Screening of crystals of space group P-43m that contain sulfur for a target formation energy

Calculations with PBEsol in Quantum ESPRESSO 7.5 are made, candidate by candidate, to find which of 9 crystals of space group P-43m that contain sulfur reaches a formation energy of -0.76 eV/atom within 0.01 eV/atom. The table below lists the mean nearest-neighbour distance of each candidate, taken from earlier calculations.

```
candidate  mean nearest-neighbour distance (Å)
Rb4MoS4                                  2.750
Rb4CrS4                                  2.673
Tl4MoS4                                  2.660
Rb4WS4                                   2.746
Na7LiS4                                  2.753
Rb4RuS4                                  2.706
K7LiS4                                   3.054
Cs4SeS4                                  2.867
Zn3CdS4                                  2.351
```

Earlier results for crystals of space group P-43m that contain sulfur show that those with a larger mean nearest-neighbour distance mostly have a lower formation energy. For crystals of space group P-43m that contain sulfur, this is used to guide the choice.

Calculation of the first candidate, K7LiS4, yields -1.05 eV/atom. A smaller mean nearest-neighbour distance is sought because the last value is too low. The candidate Cs4SeS4 (2.867 Å) is taken and gives -0.75 eV/atom. The target of -0.76 eV/atom is met, so this is the crystal that was looked for.